In search of the right strain along [11-20] under uniaxial stress: the mean nearest-neighbour distance of MgSnSeC (R3m)

At which strain along [11-20] under uniaxial stress does the mean nearest-neighbour distance of MgSnSeC (R3m) reach 2.2487 Å, within 0.0005 Å? Calculations with rSCAN in VASP 6.6.1 are used to answer this question. Within this study, a crystal can be computed at -2.4, -1.6, -0.8 and 0 % only.

A first calculation at 0 % yields 2.2522 Å.

It is well established that stretching a crystal usually moves its atoms apart. As the current result was too high, the setting −0.8 % was the sensible next choice, and it returned 2.2489 Å.

The value is acceptably close to 2.2487 Å, and no further runs are required.